A prescribed volume per atom for Cr2PI (Amm2) and the strain along [001] under uniaxial stress required to reach it

The strain along [001] under uniaxial stress at which the volume per atom of Cr2PI (Amm2) attains 19.997 Å³, to within 0.010 Å³, is to be determined. For this purpose, calculations are carried out with PBE using VASP. The settings open to calculation are restricted to -1, 0, +1 and +2 %.

At 0 %, the first run yields 19.919 Å³. The value obtained so far is too low. Since stretching a crystal usually gives it more volume, the next run is made at +1 %, which gives 19.997 Å³. The deviation from the target of 19.997 Å³ is within the tolerance, so the search stops here, after two runs in all.